We sought the biaxial strain in the (001) plane at which the volume per atom of Zr3Hf2Ti3N8 (P2/m) reaches 10.5 Å³, within 0.1 Å³, using PBEsol calculations in VASP 6.6.1. Only the settings -4.5, -3, -1.5 and 0 % are accessible in the present set of runs.

The first run, at 0 %, gives 10.8 Å³. At this stage the result was too high. It is known that stretching a crystal usually gives it more volume, so -3 % was chosen next, giving 10.3 Å³. From a straight line through the two most recent points, the target lies at roughly -1.8 %. At -1.5 %, the closest setting available, we obtain 10.6 Å³. This lies within the tolerance, and the search for 10.5 Å³ ended after three runs.